The aim was to find the pressure at which the lattice parameter a of Ti9Nb (P-6m2) reached 2.8139 Å within 0.0060 Å. This was determined from PBEsol calculations in VASP. The grid of settings comprised 0, 5, 10 and 20 GPa only.

At 0 GPa, the initial calculation yielded 2.8856 Å.

Because pressure usually shortens the lattice parameters, and the result up to that point was too high, 5 GPa was chosen next. It gave 2.8487 Å.

The straight line through the previous two runs crossed the target at about 9.7 GPa. At 10 GPa, the setting nearest to this, the value was 2.8162 Å.

This was within the tolerance, and the search ended.